Which of 15 crystals with the wurtzite structure has a volume per atom of 27.996 Å³, within 0.600 Å³? We calculate the volume per atom one candidate at a time with r2SCAN+rVV10 in the unnamed plane-wave code.

Each candidate comes with a known mean atomic mass, listed below.

\begin{tabular}{lr}
\hline
candidate & mean atomic mass (u) \\
\hline
ZnO & 40.7 \\
ZnS & 48.7 \\
GaN & 41.9 \\
GaAs & 72.3 \\
SnC & 65.4 \\
AlN & 20.5 \\
BN & 12.4 \\
GaP & 50.3 \\
AlP & 29.0 \\
MgS & 28.2 \\
SiGe & 50.4 \\
InAs & 94.9 \\
MgO & 20.2 \\
InP & 72.9 \\
CdS & 72.2 \\
\hline
\end{tabular}

The choice follows a trend from earlier results for crystals with the wurtzite structure: where the mean atomic mass is higher, the volume per atom is mostly larger.

1. Our first calculation, for GaN, yields a volume per atom of 11.299 Å³.
2. Too low. We therefore turn to InAs, whose mean atomic mass is higher at 94.9 u, and obtain 28.122 Å³.

With this result the crystal matches 27.996 Å³, and the search stops after two runs.